### Searching crystals that contain indium for a specified transverse speed of sound

This search looks for a crystal with a transverse speed of sound of 1.6 km/s, within 0.1 km/s, among 11 crystals that contain indium. Each candidate is calculated separately with MACE-MPA-0 as implemented in MACE.

The table below gives the known mean atomic mass of every candidate.

| candidate | structure | mean atomic mass (u) |
|---|---|---|
| InNiSn2 | P-6m2 | 103 |
| In3Pd8Sn | P-6m2 | 110 |
| In4Ag3 | I4/mmm | 112 |
| InAsO3 | R3m | 48 |
| AlGaIn3N5 | Cm | 51 |
| In5P3N2 | R3m | 70 |
| YScInN3 | Pmmm | 48 |
| GaIn5As5P | P3m1 | 87 |
| In2GeSnO7 | Cm | 48 |
| ZrInNi2 | P6_3/mmc | 81 |
| Y2Al5In | I4/mmm | 53 |

For crystals that contain indium, earlier results indicate that the transverse speed of sound is mostly lower where the mean atomic mass is higher. This trend is used to select the next candidate. For the first candidate, GaIn5As5P, the transverse speed of sound comes out as 2.1 km/s. The result is too high. The next candidate therefore has a higher mean atomic mass: InNiSn2, at 103 u, which gives 1.5 km/s. The value is within the tolerance of the target, so this is the crystal that was looked for, and two runs were needed.